### Setting the strain normal to the plane of ZrHf2Si3N8 (P1) by varying the biaxial strain in the (010) plane

The question is which biaxial strain in the (010) plane gives ZrHf2Si3N8 (P1) a strain normal to the plane of 1.48 %, with a tolerance of 0.10 %. MACE-MPA-0+D3(BJ) calculations in MACE 0.3.16 settle it. The choice is limited to -2, -1, +1 and +2 %, since calculations are possible at these settings and at no others.

The search begins at +1 %, with a result of -0.71 %. It is known that a crystal that is stretched in a plane usually gets thinner across it. Because the current value is too low, the next run used -2 % and obtained 1.53 %. This is within the tolerance. The search is complete after two runs.